This work finds, by PBEsol calculations with VASP, the biaxial strain in the (001) plane for which the mean nearest-neighbour distance of Ag2Se (P2_12_12_1) equals 2.6217 Å to within 0.0006 Å. We considered exclusively the values -1.5, -0.75, 0, +0.75 and +1.5 %.

We start at +1.5 % and obtain 2.6275 Å.
The value so far is too high. Since stretching a crystal usually moves its atoms apart, the next run uses 0 % and gives 2.6175 Å.
A straight line through the last two runs reaches the target near +0.63 %. The nearest available setting, +0.75 %, gives 2.6216 Å.
Since this matches the target of 2.6217 Å within the tolerance, no further runs are needed.